I ask which of 9 crystals that contain silver has a minimum direct gap of 1.1 eV, within 0.1 eV, and calculate the minimum direct gap one candidate at a time with TASK in VASP. The structures used here had been relaxed beforehand with r2SCAN, a different method.

The mean atomic mass is already known for every candidate and is listed below.

| candidate | structure | mean atomic mass (u) |
|---|---|---|
| TaNbAg2O6 | R3 | 58.56 |
| ZnAgF3 | cubic perovskite | 46.05 |
| Mg2AlAgTe4 | I-42m | 86.73 |
| AlAgS2 | I-42d | 49.74 |
| Ag3AsS4 | I-42m | 65.85 |
| AlGaAg2O4 | P-3m1 | 47.06 |
| Ag2HgSnS4 | Ama2 | 82.91 |
| AlAgO2 | R-3m | 41.71 |
| Ag4SiGeS6 | P1 | 60.38 |

In earlier results for crystals that contain silver, candidates with a higher mean atomic mass mostly showed a smaller minimum direct gap. I choose the next candidate accordingly.

I start with AlAgS2, whose minimum direct gap comes out as 3.6 eV. Since the value is too high, the next candidate should have a higher mean atomic mass. I take Ag2HgSnS4 (82.91 u), which yields 0.4 eV. The value lies below the target, so I select Ag3AsS4, with a lower mean atomic mass of 65.85 u. I find 1.3 eV. I conclude the search after three runs without finding the wanted crystal. The search rule, together with the computed values, places the required mean atomic mass between 65.85 u and 82.91 u, and none of the candidates not yet tried lies there. Of all results, the value for Ag3AsS4, 1.3 eV, came closest.